**Screening crystals of space group P4_2/mmc for a target volume per atom**

The question here is which of 11 crystals of space group P4_2/mmc has a volume per atom of 9.5 Å³, within 0.6 Å³. The volume per atom is calculated one candidate at a time with LDA in VASP. The mean atomic mass of each candidate is already known and is listed in the following table.

| candidate | mean atomic mass (u) |
|---|---|
| TaO2F | 58 |
| PdSe | 93 |
| MnNi2Sb | 74 |
| KTlTeCl6 | 65 |
| PtSe | 137 |
| PtS | 114 |
| SnS | 75 |
| TiH | 24 |
| MoH | 48 |
| GeH | 37 |
| NiSe | 69 |

The choice of candidates is guided by earlier results for crystals of space group P4_2/mmc, in which a higher mean atomic mass mostly came with a larger volume per atom. A first calculation, for SnS, yields 24.9 Å³. Since the value is too high, the next candidate is TiH, with a lower mean atomic mass of 24 u. Its result is 9.4 Å³. TiH meets the target with 9.4 Å³.